A formation energy of -2.2937 eV/atom, within 0.0900 eV/atom, is the target. The 14 candidates are crystals that contain aluminium, and each is calculated individually with PBEsol in the unnamed plane-wave code.

The table below lists the volume per atom for each candidate. The values come from earlier calculations.

```
candidate	volume per atom (Å³)
MnAl2O4 (spinel)	9.8
AlIn2P2N (P3m1)	20.1
Al2GaIn2N5 (R3m)	12.6
AlRu7 (I4/mmm)	13.5
Al2CuAgS4 (I-4)	19.3
AlCu (P4/mmm)	13.0
Al5FeCu4 (P4/mmm)	12.5
Li3AlGa2O6 (C2/m)	8.6
Sc4Al3InN8 (P2/m)	10.4
Al2Ga2As3N (Amm2)	19.3
Ti3AlGe (Pm-3m)	19.8
Al2GaAg3O6 (C2/m)	11.3
Ti2AlN (R3m)	12.9
Al2In4Sb5P (P3m1)	31.1
```

Among crystals that contain aluminium, a larger volume per atom mostly goes with a higher formation energy, as earlier results show. The search uses this to choose the next candidate.

Ti3AlGe is calculated first. The result is 0.2469 eV/atom. The result is above the target. The next candidate, Li3AlGa2O6, has a smaller volume per atom of 8.6 Å³ and gives -2.2900 eV/atom. The result meets the target of -2.2937 eV/atom within the tolerance. This crystal is the one sought, and the search ends after two runs.